# Finding the strain along [010] under uniaxial stress that gives MgCuAg (Imma) the wanted mean nearest-neighbour distance

The question addressed here is at which strain along [010] under uniaxial stress the mean nearest-neighbour distance of MgCuAg (Imma) reaches 2.6759 Å, within 0.0004 Å, and calculations with UPET 0.3.1 at the PET-OMAD-S level are used to answer it. It should be kept in mind that the available settings are limited to -2, -1, 0, +1 and +2 %.

At -2 %, the initial calculation yields 2.6766 Å. A value that is too high at the very end of the range leaves only the settings on one side to be tried, and the search accordingly moved to -1 %, where the result was 2.6757 Å. Since this meets the target of 2.6759 Å within the tolerance, the search ended here, having required two runs in all.